### Which of the crystals that contain phosphorus has the wanted maximum zone-centre phonon frequency without LO shift

The target is a maximum zone-centre phonon frequency without LO shift of 522.8 cm⁻¹, with a tolerance of 9.0 cm⁻¹, among 10 crystals that contain phosphorus. Each candidate is calculated separately with MACE-MPA-0 in MACE. For each candidate the mean atomic mass is already available, as listed here.

```
candidate   structure  mean atomic mass (u)
GaIn5As5P        P3m1                  87.5
Al5SbAs2P2      I-4m2                  46.8
LaCuPO           R-3m                  62.4
AlGa4InP6        P3m1                  50.5
AlIn4SbP4         I-4                  73.2
NiPb3P4         I-42m                 100.5
RuPC             Pmm2                  48.0
GaIn4As4P       I-4m2                  86.0
AuSbP2O7           C2                  44.8
In3AsPN            Pm                  77.4
```

Among crystals that contain phosphorus, a higher mean atomic mass has mostly gone with a lower maximum zone-centre phonon frequency without LO shift in earlier results, so the next candidate is chosen accordingly. The search begins with GaIn4As4P, which gives 304.5 cm⁻¹. The last result lies below the target. Going to a lower mean atomic mass, the choice is LaCuPO with 62.4 u, giving 383.2 cm⁻¹. Too low. The next candidate is AlGa4InP6, whose mean atomic mass is lower at 50.5 u, and it gives 419.4 cm⁻¹. To bring the value up, the next candidate has a lower mean atomic mass: AuSbP2O7 (44.8 u). The result is 1066.6 cm⁻¹. Drawing a straight line through the last two results gives a mean atomic mass of roughly 49.6 u. The closest remaining match is RuPC at 48.0 u, with a result of 517.3 cm⁻¹. With this result inside the tolerance, the search is complete after five runs.